Selection of a crystal from films with (11-20) faces by its ionisation energy

This search covers 11 films with (11-20) faces. It looks for an ionisation energy of 4.90 eV, within 0.05 eV. Each run is a PBE+D3 calculation in Quantum ESPRESSO 7.5 for a single candidate. Before these calculations, all structures were relaxed with PBEsol.

Earlier calculations give the band gap for every candidate. The table lists them.

| candidate | crystal structure | film | band gap (eV) |
|---|---|---|---|
| ZnCdTe2(11-20) | R3m | 8.9 Å | 1.64 |
| LiAlO2(11-20) | R-3m | 8.4 Å | 3.54 |
| CdZnS2(11-20) | P3m1 | 7.9 Å | 2.22 |
| In2AsN(11-20) | P3m1 | 7.7 Å | 0.40 |
| AlInO3(11-20) | R3m | 9.7 Å | 1.41 |
| CdHgTeSe(11-20) | R3m | 8.9 Å | 0.82 |
| CdHgTeS(11-20) | R3m | 8.7 Å | 0.91 |
| Al2PN(11-20) | R3m | 6.9 Å | 1.38 |
| LiAlS2(11-20) | R3m | 11.3 Å | 2.24 |
| Mg3P2(11-20) | P-3m1 | 12.4 Å | 0.97 |
| GaInSb2(11-20) | P3m1 | 8.9 Å | 0.94 |

Guide for the search: earlier results for films with (11-20) faces. In these, the ionisation energy is mostly higher where the band gap is larger.

LiAlO2(11-20) is calculated first. It gives 5.80 eV. Too high. The next pick is LiAlS2(11-20), whose band gap is smaller, at 2.24 eV. It gives 5.95 eV. LiAlS2(11-20) did not bring the result closer. The band gap is only a rough guide. Since the value is too high, In2AsN(11-20) follows. Its band gap of 0.40 eV is smaller. The calculation gives 4.90 eV. Its value meets the target of 4.90 eV within the tolerance. The search stops with this crystal.